This search looks for a crystal with a band gap of 4.10 eV, within 0.10 eV, among 12 crystals of space group Pmn2_1. Each candidate is calculated separately with HSE06@PBE as implemented in GPAW. Structural relaxation preceded the calculations and was carried out with PBE. The following table lists the mean atomic mass, already known, for each candidate.

```
candidate,mean atomic mass (u)
Cs2InAuI6,134
SrCaH4,22
HfSnO4,60
LiAgH2,29
HgSO4,49
Cs2InAuCl6,79
In2PCl,74
GeSnO4,43
GaHO2,26
Cs2InAuBr6,106
LiAgCl2,46
Ca2SeSO6,29
```

For crystals of space group Pmn2_1, earlier results indicate that the band gap is mostly smaller where the mean atomic mass is higher. This trend is used to select the next candidate.

LiAgCl2 is calculated first. Its band gap is 3.86 eV. With the value too low, the next choice is GeSnO4, whose mean atomic mass of 43 u is lower. The calculation gives 2.37 eV. Against the rule of thumb, GeSnO4 lies further from the target than the previous candidate. The mean atomic mass is therefore not the only factor, and the search goes on. As the result lies below the target, SrCaH4 is chosen next for its lower mean atomic mass of 22 u. It yields 4.04 eV. With this result the target of 4.10 eV is met within the tolerance, and the search among the crystals ends here.